Among 8 crystals that contain hafnium, we look for a density of states near the Fermi level of 0.27 states/eV per atom, with a tolerance of 0.02 states/eV per atom. The density of states near the Fermi level is calculated with PBE+SOC in VASP, one crystal after another. The crystal structures were relaxed beforehand with PBEsol. Below, each candidate is shown with its mean atomic mass, which is known beforehand.

| candidate | structure | mean atomic mass (u) |
|---|---|---|
| HfN | rock salt | 96.25 |
| HfSeSN2 | I-4m2 | 63.51 |
| HfTiC2 | Pmmn | 62.59 |
| HfPtRuSi2 | I-4m2 | 106.16 |
| Hf3MoN4 | P-6m2 | 85.93 |
| ZrHfW2Mo2 | Imm2 | 138.22 |
| HfRh3 | Cu3Au type | 121.81 |
| ZrHf3 | Pmm2 | 156.67 |

Earlier results for crystals that contain hafnium show that those with a higher mean atomic mass mostly have a higher density of states near the Fermi level. This guides the choice of candidates.

We start with HfRh3, which gives 0.86 states/eV per atom. This is too high, so we go to a crystal with a lower mean atomic mass: HfTiC2, whose mean atomic mass is 62.59 u. It gives 0.14 states/eV per atom. A straight line through the last two points reaches the target at a mean atomic mass near 73.28 u. The best match left is HfSeSN2, with a mean atomic mass of 63.51 u, which gives 0.54 states/eV per atom. To sum up the search: to reach 0.27 states/eV per atom, the wanted crystal would need a mean atomic mass somewhere between 62.59 u and 63.51 u. This follows from the rule we used and from the results we already have. Among the candidates not yet tried, none has a mean atomic mass in that range, so we end the search here. The best we reached was 0.14 states/eV per atom, for HfTiC2.